Task: which of 12 crystals of space group P2_1 has a density of 5.30 g/cm³, within 0.30 g/cm³? We calculate the density with MACE-MPA-0 in MACE 0.3.16, one candidate at a time. The mean atomic mass of each candidate is already known. It is listed below.

```
candidate  mean atomic mass (u)
CoIrSiGe                  87.97
InCo2Sb                   88.61
NiPdSiGe                  66.46
Ni3PtSi4                  60.44
CsSbH2O4                  40.09
CoNiGe2                   65.72
CsAsH2O4                  34.23
Si3GeC2                   30.15
SiCO4                     17.35
CoPtSiGe                  88.68
SiPbO4                    49.88
CsPH2O4                   28.74
```

This rule holds for crystals of space group P2_1 in earlier results: if the mean atomic mass is higher, the density is mostly higher too. It guides the search. We start with CoNiGe2. Its density comes out as 8.68 g/cm³. This is too high. So we pick a crystal with a lower mean atomic mass: CsSbH2O4, with 40.09 u. It gives 3.56 g/cm³. A straight line through the last two results reaches the target at a mean atomic mass of about 48.80 u. The nearest remaining candidate is SiPbO4, with 49.88 u. We get 5.17 g/cm³. This value is close enough to 5.30 g/cm³. We have found our crystal.